## Identifying a crystal with the required band gap among crystals that contain selenium

This section describes a search among 11 crystals that contain selenium for one whose band gap equals 2.4 eV, within 0.1 eV. Each candidate is calculated individually with r2SCAN in GPAW. The following table lists the candidates and their known mean atomic mass.

```
candidate	mean atomic mass (u)
Lu4Cu4Se7S (Imm2)	96
CdSe (rock salt)	96
Zn5SeS4 (Imm2)	53
Mg3TeSeS (P3m1)	52
SnPb5Se3S3 (C2/m)	124
Sc2GaInSe6 (R3)	75
Pb2SeS (P4/nmm)	131
GeSe2 (P3_121)	77
GeBi2Se4 (I-4m2)	115
ZnCd3Se4 (P2_1)	90
Al3GaCd2Se8 (C2)	72
```

Previous calculations on crystals that contain selenium show a tendency for the band gap to be smaller when the mean atomic mass is higher. This tendency informs the choice of the next candidate.

The search begins with SnPb5Se3S3. Its band gap is calculated to be 0.4 eV.

Being below the target, this result points to a crystal with a lower mean atomic mass. Al3GaCd2Se8, whose mean atomic mass is 72 u, gives 2.3 eV.

This is the crystal that was sought, and the search concludes here.